Calculations with MACE-MPA-0 in MACE are used to locate the thickness of a film with (100) faces at which Ti2O3 (Pnma) has a mean nearest-neighbour distance of 2.0003 Å, within 0.0020 Å. Calculations are available only at 3.9, 7.9, 11.8 and 15.8 Å.

The initial run is made at 11.8 Å and gives 2.0065 Å.

This is too high, and a single run does not show which direction lowers it, so a second run is made at 7.9 Å. It gives 2.0000 Å.

This lies within the tolerance, and the search ends after two runs.